Runs with MEAM in LAMMPS determine the strain along [11-20] under uniaxial stress at which SiC (R3m) has a volume per atom of 10.42 Å³, within 0.02 Å³. Only the settings -3, -1.5, 0, +1.5 and +3 % are available for this search.

The first run, at -3 %, gives 10.19 Å³.

The value so far is too low. Since stretching a crystal usually gives it more volume, the search moves to 0 %, which gives 10.35 Å³.

By a linear estimate from the last two runs, the target lies at about +1.3 %. At the nearest setting, +1.5 %, the result is 10.43 Å³.

The run at +1.5 % meets the target of 10.42 Å³ with 10.43 Å³, after three runs in all.